Finding the thickness of a film with (001) faces at which ZrN (rock salt) has the desired mean nearest-neighbour distance

At what thickness of a film with (001) faces does the mean nearest-neighbour distance of ZrN (rock salt) reach 2.15 Å, within 0.01 Å? This is determined by calculations with SevenNet-0 in SevenNet. Calculations are possible at 4.6, 9.1, 13.7 and 18.2 Å and at no other settings.

The search begins at 18.2 Å, with a result of 2.23 Å. Since the first run was made at an extreme setting and returned a value that was too high, the search can continue in one direction only. The next run used 13.7 Å and gave 2.22 Å. The last step did not go far enough. Continuing to 9.1 Å gives 2.20 Å. The last step went the right way but not far enough, so the next run is at 4.6 Å. It gives 2.15 Å. This is within the tolerance, and the search ends here.

The following table gives every run described so far, in order of execution.

\begin{tabular}{lr}
\hline
thickness (Å) & mean nearest-neighbour distance (Å) \\
\hline
18.2 & 2.23 \\
13.7 & 2.22 \\
9.1 & 2.20 \\
4.6 & 2.15 \\
\hline
\end{tabular}